# Search over biaxial strain in the (001) plane for the volume per atom of CsYHgSe3 (Cmcm)

The biaxial strain in the (001) plane giving CsYHgSe3 (Cmcm) a volume per atom of 30.7 Å³ (within 0.1 Å³) is sought. Each run uses PBEsol in VASP. Runs are available only at -1, 0, +1 and +2 %.

Run 1, at 0 %: 30.5 Å³. The result is too low, and stretching a crystal usually gives it more volume. That points to +1 %, which was run next and gives 31.0 Å³. No setting meets the tolerance. 0 % and +1 % are neighbouring settings and the target of 30.7 Å³ lies between their results, but neither is close enough. Closest: 0 %, at 30.5 Å³. Linear interpolation between the two reaches the target at about +0.4 %.